## Solution sheet: shear strain between [1-100] and [11-20] and the band gap of SnS2 (P6_3mc)

The target is a band gap of 1.15 eV for SnS2 (P6_3mc), within 0.01 eV. The setting to vary is the shear strain between [1-100] and [11-20]. Each run uses LDA in Elk. The structures come from an earlier relaxation with HSE06+D3. We can run the calculation at 0, +0.75, +1.5 and +2.25 % only.

First run: 0 %. Result: 1.23 eV.

Run one used an end setting and came out too high. That leaves settings on one side only. Next is +1.5 %, which gives 1.15 eV. This is within the tolerance of the target value. We stop here after two runs.